**Matching a wanted longitudinal speed of sound within a set of crystals that contain aluminium**

Which of 13 crystals that contain aluminium has a longitudinal speed of sound of 10.30 km/s, within 0.10 km/s? We calculate the longitudinal speed of sound one candidate at a time with r2SCAN in the unnamed plane-wave code. For each candidate, the mean atomic mass is known in advance:

```json
[
  {"candidate": "LaYAl2O6", "structure": "Imm2", "mean atomic mass (u)": 38},
  {"candidate": "LiAlCo4Se8", "structure": "F-43m", "mean atomic mass (u)": 64},
  {"candidate": "TiAlIr2", "structure": "P4/mmm", "mean atomic mass (u)": 115},
  {"candidate": "GaAlP2", "structure": "P-4m2", "mean atomic mass (u)": 40},
  {"candidate": "AlCo2Mo", "structure": "P4/mmm", "mean atomic mass (u)": 60},
  {"candidate": "Al2NiRh", "structure": "P4/mmm", "mean atomic mass (u)": 54},
  {"candidate": "AlFeAu2O4", "structure": "R-3m", "mean atomic mass (u)": 68},
  {"candidate": "LaScAl2O6", "structure": "P-3m1", "mean atomic mass (u)": 33},
  {"candidate": "Al3NiCu", "structure": "P3m1", "mean atomic mass (u)": 41},
  {"candidate": "Sc3AlN4", "structure": "Pmmm", "mean atomic mass (u)": 27},
  {"candidate": "TaAl2Ru3", "structure": "P4/mmm", "mean atomic mass (u)": 90},
  {"candidate": "Al3NiPtRh", "structure": "P4mm", "mean atomic mass (u)": 73},
  {"candidate": "TiTaAlW", "structure": "F-43m", "mean atomic mass (u)": 110}
]
```

The choice is guided by earlier results for crystals that contain aluminium, where a higher mean atomic mass mostly went along with a lower longitudinal speed of sound.

1. For Al2NiRh, the first crystal calculated, the longitudinal speed of sound is 6.63 km/s.
2. The result is below the target, which points to a crystal with a lower mean atomic mass. For Sc3AlN4, with a mean atomic mass of 27 u, the value obtained is 10.25 km/s.

That matches the target within the tolerance. This crystal is the one we were looking for.